**Progress on screening crystals with the cubic perovskite structure by maximum zone-centre phonon frequency without LO shift**

The aim here is to find, among 12 crystals with the cubic perovskite structure, one with a maximum zone-centre phonon frequency without LO shift of 1038 cm⁻¹ to within 40 cm⁻¹. Each candidate gets its own r2SCAN calculation in VASP, one after the other. The table below collects the volume per atom of each candidate, taken from earlier calculations.

| candidate | volume per atom (Å³) |
|---|---|
| KMgH3 | 12.66 |
| RbCaF3 | 17.74 |
| RbGeBr3 | 33.04 |
| SrSnO3 | 13.42 |
| CaTlF3 | 17.64 |
| CsCaF3 | 18.49 |
| CsGeBr3 | 33.85 |
| KNiF3 | 12.88 |
| BaSnN3 | 15.46 |
| CsHgCl3 | 30.29 |
| KCuH3 | 10.06 |
| BaWO3 | 13.29 |

For crystals with the cubic perovskite structure, past results suggest that a lower maximum zone-centre phonon frequency without LO shift usually comes with a larger volume per atom. We pick candidates with that in mind.

First up is RbGeBr3, with a maximum zone-centre phonon frequency without LO shift of 84 cm⁻¹. To bring the value up to the target, we chose a crystal with a smaller volume per atom, namely KCuH3 at 10.06 Å³. The result is 1042 cm⁻¹. That does it. KCuH3 gives 1042 cm⁻¹, which meets the target of 1038 cm⁻¹, after two runs in total.